## Screening crystals of space group Cm that contain oxygen for formation energy

The search looks among 13 crystals of space group Cm that contain oxygen for one with a formation energy of -2.87 eV/atom, within 0.07 eV/atom. Candidates are calculated one by one with PBE in GPAW 26.7.0.

The table lists the volume per atom of each candidate from earlier calculations.

```
candidate  volume per atom (Å³)
Y2SiGeO7                  13.92
HfIn2GeO7                 14.59
ZnCdO2                    14.37
Sc2GaInO6                 12.18
TaVO5                     13.37
Mg2SiGeO6                 10.02
In2SiGeO7                 12.91
HfGeN2O                   16.11
Ti3VO8                    12.13
Si2Sn2SO7                 13.47
Zn6TeSO4                  15.47
Hf2Si2SO7                 12.62
Zr2Si2SO7                 12.74
```

For crystals of space group Cm that contain oxygen, earlier results link the volume per atom to the formation energy: where the volume per atom is larger, the formation energy is mostly higher. The choice of candidates follows this.

A first calculation for Si2Sn2SO7 yields -1.69 eV/atom.

The result exceeds the target. Ti3VO8, whose volume per atom is smaller at 12.13 Å³, follows and gives -2.84 eV/atom.

After two runs, Ti3VO8 gives -2.84 eV/atom, which meets the target of -2.87 eV/atom.